**Effect of biaxial strain in the (001) plane on the mean nearest-neighbour distance of Cu2NF (P-4m2)**

Sought here is the biaxial strain in the (001) plane at which Cu2NF (P-4m2) attains a mean nearest-neighbour distance of 1.9512 Å, within 0.0007 Å, as calculated with PET-OMat-S in UPET 0.3.1. Only the following settings are available for the runs: -1.5, 0, +1.5 and +3 %.

With the first setting, 0 %, the value is 1.9556 Å.

It is known that stretching a crystal usually moves its atoms apart. As the current value is too high, the next setting is -1.5 %, and it gives 1.9513 Å.

That is close enough to 1.9512 Å, so the search stops after two runs.